# Finding the share of S replaced by Se that gives PbS (rock salt) the density we want

Here we're looking for the share of S replaced by Se that gives PbS (rock salt) a density of 7.73 g/cm³, within 0.03 g/cm³. The calculations are done with WC in SIESTA 5.4.2. We can only run it at 0, 25, 50, 75 and 100 %, so those are the settings to pick from.

We start at 0 % and get 7.58 g/cm³.

Here the first run already used the outermost setting and landed too low. With only one side left to try, we take 25 %, and the result is 7.73 g/cm³.

So we're within the tolerance, and that ends the search.